**The band gap of InAlN2 (P3m1) as a function of biaxial strain in the (0001) plane, with a search for a target value**

I look for the biaxial strain in the (0001) plane at which the band gap of InAlN2 (P3m1) comes to 0.776 eV, within 0.007 eV, using PBEsol in VASP. The available settings are 0, +1.5, +3 and +4.5 %, and I have no runs between them.

The run at +3 % comes first and gives 0.752 eV. As the value is too low and one run leaves the direction open, my second run is at +1.5 %, with 0.706 eV. That moved away from the target, so the next run is at +4.5 %, on the other side, with 0.776 eV. That is close enough to the target of 0.776 eV, and the search ends here.